Finding the strain along [001] under uniaxial stress at which MgTaNbO6 (P-42_1m) has a desired mean nearest-neighbour distance

Calculations with r2SCAN in the unnamed code were used to locate the strain along [001] under uniaxial stress at which the mean nearest-neighbour distance of MgTaNbO6 (P-42_1m) came to 1.9831 Å, within 0.0008 Å. Only the settings -2.4, -1.6, -0.8 and 0 % were available for the calculations.

The search began at -0.8 %, which gave 1.9856 Å. It is known that stretching a crystal usually moves its atoms apart. As the current value was too high, -1.6 % was tried next and yielded 1.9817 Å. No available setting met the target. The target of 1.9831 Å lay between the results for -1.6 % and -0.8 %, which are neighbouring settings, but neither result fell within the tolerance. The closest was -1.6 %, with 1.9817 Å. Linear interpolation between the two results placed the target at about -1.31 %.